Using r2SCAN+rVV10 in VASP, the bulk modulus is calculated candidate by candidate until one of the 8 crystals that contain lanthanum comes within 5.0 GPa of 131.9 GPa.

Earlier calculations give the mean nearest-neighbour distance for every candidate, as listed here.

| candidate | mean nearest-neighbour distance (Å) |
|---|---|
| LaB6 (Pm-3m) | 1.856 |
| LaRh3B (Pm-3m) | 2.302 |
| LaCd (CsCl type) | 3.388 |
| LaPbBi2 (P4/mmm) | 3.461 |
| LaOF (half-Heusler) | 2.477 |
| LaIn (CsCl type) | 3.411 |
| La3InO (Pm-3m) | 2.742 |
| LaHS (P4/nmm) | 2.642 |

The choice of candidates follows a pattern seen in earlier results for crystals that contain lanthanum: a larger mean nearest-neighbour distance mostly comes with a lower bulk modulus. The first candidate is LaB6, and its bulk modulus comes out as 182.1 GPa. Since the value is above the target, a candidate with a larger mean nearest-neighbour distance is chosen: LaRh3B, at 2.302 Å. Its result is 183.8 GPa. This does not fit the rule of thumb: the result for LaRh3B is further from the target, showing that mean nearest-neighbour distance alone does not settle it. The search continues. With the result too high, La3InO follows, having a larger mean nearest-neighbour distance of 2.742 Å. It gives 72.6 GPa. Following a straight line through the previous two results, a mean nearest-neighbour distance of about 2.507 Å should hit the target. The candidate nearest to that is LaOF (2.477 Å), giving 132.6 GPa. This is the crystal that was looked for, so the search ends here.